Finding the strain along [110] under uniaxial stress that gives ZrHfTi2O8 (P422) a chosen effective electron mass

The question is which strain along [110] under uniaxial stress gives ZrHfTi2O8 (P422) an effective electron mass of 3.223 mₑ, with a tolerance of 0.010 mₑ. Runs with PBEsol in VASP settle it. Our calculations admit no settings other than -4.5, -3, -1.5 and 0 %.

We start the search at −3 %, which gives 3.144 mₑ. The result lies below the target. Since a single run does not show the direction, we try −1.5 % next and obtain 3.072 mₑ.

A linear estimate from the last two runs places the target near −4.6 %. We run at −4.5 %, the closest available setting, and obtain 3.226 mₑ. This lies within the tolerance, and the search ends after three runs.